The biaxial strain in the (0001) plane is varied until the minimum direct gap of RbKSn2O3 (R-3m), calculated with PBE in ABINIT, lies within 0.007 eV of 0.869 eV. Relaxation of the structures was done separately, with LDA. The choice is limited to -0.8, 0, +0.8 and +1.6 %, since runs are possible only there.

A first run at 0 % yields 0.915 eV. This is too high, and one run does not show which way to go, so a second run follows at +0.8 %. It gives 0.959 eV. A straight line through the last two runs reaches the target at about −0.84 %. The nearest available setting, −0.8 %, gives 0.870 eV. This is within the tolerance, so the search ends after three runs.